### Finding the biaxial strain in the (001) plane that gives TaC (rock salt) a chosen density

We want the biaxial strain in the (001) plane at which TaC (rock salt) has a density of 14.667 g/cm³. A deviation of up to 0.030 g/cm³ is acceptable. The calculations use MACE-MPA-0 in MACE. Runs are available only at -1.6, -0.8, 0, +0.8 and +1.6 %.

The first run, at 0 %, gives 14.352 g/cm³. At this point the value is too low. A known fact helps here: stretching a crystal usually lowers its density. It points the search toward −1.6 %. The value for −1.6 % is 14.686 g/cm³.

The target was 14.667 g/cm³. This result lies within the tolerance, so we stop after two runs. To hit exactly 14.667 g/cm³, interpolation suggests a setting of about −1.509 %.